The question here is at which pressure the lattice parameter c of KAgBr2 (P-3m1) reaches 7.2145 Å, within 0.0100 Å, and calculations with PET-OMat-S in UPET are used to answer it. The search is confined to the settings 0, 1, 2 and 3 GPa, since these are the only ones at which a run can be made.

The search opens with a run at 0 GPa, which gives 7.4058 Å. It is known that pressure usually shortens the lattice parameters. With the current value too high, this fixes the side on which the search must continue, and the run with 1 GPa returned 7.3259 Å. Drawing a straight line through the last two points, one expects the target near 2.4 GPa. The run at 2 GPa, the nearest setting to this, yields 7.2626 Å. Taking the last two results as lying on a straight line gives an estimate of about 2.8 GPa for the target. The closest setting available is 3 GPa, where the calculation gives 7.2121 Å. This meets the target 7.2145 Å within the tolerance, which concludes the search after four runs.